# Finding the biaxial strain in the (110) plane that gives InAlSb2 (P-4m2) a chosen volume per atom

Here the task is to find the biaxial strain in the (110) plane that brings the volume per atom of InAlSb2 (P-4m2) to 31.21 Å³, with a tolerance of 0.04 Å³. The runs are done with PBEsol in GPAW. For this question I work with the settings -1, 0, +1 and +2 % only, because those are the ones at which a run can be done.

Starting at +1 %, I find 31.81 Å³. The value so far is too high. Since stretching a crystal usually gives it more volume, I move to 0 %, which gives 31.52 Å³.

A straight line through the last two runs reaches the target at about -1.1 %. The nearest setting available is -1 %, which gives 31.21 Å³. This is near enough to 31.21 Å³, and the search is finished.

All the runs I went through are set out below in the order in which they were done.

| strain (%) | volume per atom (Å³) |
|---|---|
| 1 | 31.81 |
| 0 | 31.52 |
| -1 | 31.21 |